Tuning the volume per atom of Ga2SeS (P6_3mc) by biaxial strain in the (0001) plane

At what biaxial strain in the (0001) plane does Ga2SeS (P6_3mc) attain a volume per atom of 22.71 Å³, to within 0.03 Å³? Calculations with r2SCAN+D3(BJ) in GPAW 26.7.0 are used to answer this. Within this study, a crystal can be evaluated at -1.5, -1, -0.5 and 0 % only.

Starting at 0 %, one obtains 23.06 Å³. So far the value is too high. It is known that stretching a crystal usually gives it more volume. The search therefore moves to -0.5 %, and the result is 22.89 Å³. A linear estimate from the last two runs places the target near -1.03 %. The closest setting available is -1 %, which yields 22.72 Å³. The result lies within the tolerance, so the search is concluded.